Task: find the biaxial strain in its plane at which the film height of Ti2Se3S (single layer) reaches 3.16 Å within 0.01 Å, using PBE calculations in Quantum ESPRESSO. Runs are possible only at 0, +1.5, +3 and +4.5 %.

At 0 %: 3.28 Å. Since the first run, at an end setting, already gave a value that is too high, only one side is left. Next: +1.5 %, giving 3.25 Å. Not far enough yet. Further on, at +3 %, the result is 3.20 Å. The last two runs, joined by a straight line, point to about +4.2 %. At +4.5 %, the closest available, the result is 3.16 Å. This matches 3.16 Å within the tolerance. The search ends after four runs.